Using PET-OMat-S in UPET, we calculated the shear modulus for one candidate at a time in order to find which of 13 crystals that contain titanium reaches 48.37 GPa within 3.00 GPa. For reference, the previously calculated formation energy of each candidate is given in the table.

```
candidate,formation energy (eV/atom)
TiNiWMo (F-43m),-0.05
TiNbAl2Ru4 (P4/mmm),-0.70
Ti3SiC4 (P-43m),-0.08
TiAl2Ag (R3m),-0.07
TiNiRuSi2 (I-4m2),-0.57
YTiSn (P4/nmm),-0.55
TiNbAl2Cu4 (Pmm2),-0.14
BaTiCuH6 (F-43m),-0.04
TiAl2Ni (Pmn2_1),-0.44
Ti3CoSi3Ge (Pm),-0.51
Ti2W2Si3Ge (Pm),-0.23
Ti2AlCo (P4/mmm),-0.35
ZrTiRuN3 (P3m1),-1.01
```

Among crystals that contain titanium, earlier results show that a higher formation energy generally goes with a lower shear modulus. This trend guided the choice of candidates.

The initial candidate was TiAl2Ag, whose shear modulus came out at 36.34 GPa.

The result lies below the target. The next candidate, Ti2W2Si3Ge, has a lower formation energy (−0.23 eV/atom) and gave 72.98 GPa.

A linear estimate based on the two latest results puts the target near a formation energy of −0.12 eV/atom. The nearest remaining candidate is TiNbAl2Cu4, with −0.14 eV/atom, which yielded 53.43 GPa.

Joining the last two results by a straight line gives a formation energy of approximately −0.12 eV/atom for the target. The candidate nearest to this, Ti3SiC4 (−0.08 eV/atom), returned 45.42 GPa.

This crystal thus satisfies the target of 48.37 GPa and concludes the search.